Finding the pressure that gives Ge2Sn2Se3S (Pm) a desired band gap

Suppose we need the band gap of Ge2Sn2Se3S (Pm) to be 0.335 eV, within 0.020 eV. Calculations with TPSS in VASP tell us which pressure achieves this. All structures were first relaxed with r2SCAN+rVV10 and then used as they were. Calculations are available only at the following settings: 0, 1.5, 3 and 4.5 GPa.

The first run, at 0 GPa, gives 0.557 eV.

Starting at the limit of the range, the first run gave too high a value. The remaining settings all lie on one side of it. Of these, 1.5 GPa comes next. Its run gives 0.419 eV.

From a linear estimate based on the last two runs, the target should be reached near 2.4 GPa. The closest setting we can use is 3 GPa, and it yields 0.322 eV.

With that, the target is met within the tolerance, and the search ends.